We search 12 crystals of space group R3m for one with an elastic constant C13 of 101 GPa, within 3 GPa, and calculate the elastic constant C13 with PET-OMat-S in UPET for one candidate at a time. Earlier calculations provide the mean nearest-neighbour distance of each candidate, listed below.

| candidate | mean nearest-neighbour distance (Å) |
|---|---|
| Li2V3MnO8 | 1.97 |
| LiFe3Co3SiGe3 | 2.39 |
| Li3Hf2Ir3B | 2.23 |
| ZrHfNi2Sn2 | 2.64 |
| GaIn4Sb2As3 | 2.67 |
| SiGe3C | 2.18 |
| Al5Sb2P3 | 2.44 |
| Al2Ga3As4P | 2.45 |
| NaLiTa3MnO8 | 2.07 |
| Ta2Si3C5 | 1.96 |
| Ga5Sb2P3 | 2.44 |
| TiCrCN | 2.06 |

The search relies on earlier results for crystals of space group R3m, in which a larger mean nearest-neighbour distance mostly comes with a lower elastic constant C13.

We start with NaLiTa3MnO8, which gives 74 GPa. The last value lies below the target, so the next candidate needs a smaller mean nearest-neighbour distance. We choose Ta2Si3C5 (1.96 Å), which gives 101 GPa. This crystal is the one the search looks for, so it ends here.